## Selecting a crystal from crystals of three elements by its volume per atom

This section asks which of 13 crystals of three elements reaches a volume per atom of 16.62 Å³, to within 0.60 Å³. Candidates are calculated one by one with PBE+U in VASP 6.6.1. The following table lists the mean atomic mass, which is known for every candidate.

| candidate | structure | mean atomic mass (u) |
|---|---|---|
| EuInIr | Pnma | 153.0 |
| MnAgF4 | Pbcn | 39.8 |
| GdIrC4 | Pbam | 66.3 |
| Cr2S3O9 | P6_3/m | 24.6 |
| Eu4MgPt | F-43m | 137.9 |
| Fe3AsO7 | R3m | 32.2 |
| EuAl2Ge | Pnma | 69.6 |
| MnCu2O3 | Pmmn | 38.3 |
| Ti4TeS3 | P-6m2 | 51.9 |
| FeAg2F5 | I4_1/amd | 45.8 |
| Gd4HfSb9 | P4/n | 136.0 |
| GdGa2Pd9 | I4_1/amd | 104.5 |
| EuNbF7 | P2_1/m | 42.0 |

The choice of candidates rests on earlier results for crystals of three elements. In these, the volume per atom is mostly larger where the mean atomic mass is higher.

The first candidate is MnCu2O3. Its volume per atom comes out as 11.24 Å³.

Being below the target, this calls for a candidate with a higher mean atomic mass. EuAl2Ge, at 69.6 u, gives 22.46 Å³.

Line through the last two results: mean atomic mass ≈ 53.3 u. Nearest candidate left is Ti4TeS3 at 51.9 u. It gives 16.98 Å³.

With this result, the target of 16.62 Å³ is met within the tolerance. The crystal sought has thus been found.